We sought, among 10 crystals that contain silicon, a crystal with a minimum direct gap of 2.775 eV to within 0.090 eV. Candidates were calculated one after another with r2SCAN using VASP. The mean nearest-neighbour distance of each candidate, known from earlier calculations, is listed in the following table.

| candidate | structure | mean nearest-neighbour distance (Å) |
|---|---|---|
| Cd2SiO4 | I-42d | 1.80 |
| Si5Ge7 | R3 | 2.39 |
| BaSrSi | half-Heusler | 3.39 |
| Si5Ge6Sn | Pm | 2.41 |
| Si3Ge4Sn | P-43m | 2.45 |
| Si7Ge | I-42m | 2.36 |
| SiGeSn2O8 | C2 | 1.73 |
| Sr2Si | Pnma | 3.20 |
| Ba2TiSiO6 | Fm-3m | 2.06 |
| HfTiSi2O8 | Immm | 1.83 |

For crystals that contain silicon, earlier results indicate that the minimum direct gap is mostly smaller where the mean nearest-neighbour distance is larger. The search made use of this relation. The first candidate, Si5Ge7, gives a minimum direct gap of 0.669 eV. With the value below the target, the search moved to SiGeSn2O8, a crystal with a smaller mean nearest-neighbour distance (1.73 Å), which gives 3.300 eV. A straight line through the two most recent results meets the target at a mean nearest-neighbour distance near 1.86 Å. The nearest remaining candidate, HfTiSi2O8 with 1.83 Å, gives 1.841 eV. Fitting a straight line to the last two points, the target corresponds to a mean nearest-neighbour distance near 1.77 Å. Cd2SiO4, at 1.80 Å, is the nearest candidate left and yields 2.117 eV. With the target set at 2.775 eV, the search did not yield a matching crystal. The rule applied throughout, together with the results obtained, constrains the mean nearest-neighbour distance of the wanted crystal to lie between 1.73 Å and 1.80 Å. None of the candidates not yet examined falls in this window, and the best approximation remains SiGeSn2O8, with 3.300 eV.